My target is a density of 6.2 g/cm³ for CdGeAs4P2 (P-6m2), with a tolerance of 0.1 g/cm³. I vary the pressure and calculate each setting with PET-OMAD-S in UPET 0.3.1. Runs are possible only at 0, 3, 6 and 12 GPa, so the answer has to come from these settings.

I started at 0 GPa, which gives 6.0 g/cm³. The value so far was too low. Since pressure raises the density, I moved to 6 GPa, on the side this points to, and obtained 6.4 g/cm³. Drawing a straight line through the last two results, I estimate the target at roughly 3.0 GPa. I ran the closest available setting, 3 GPa, and got 6.2 g/cm³. That is close enough to the target of 6.2 g/cm³, and the search ends here.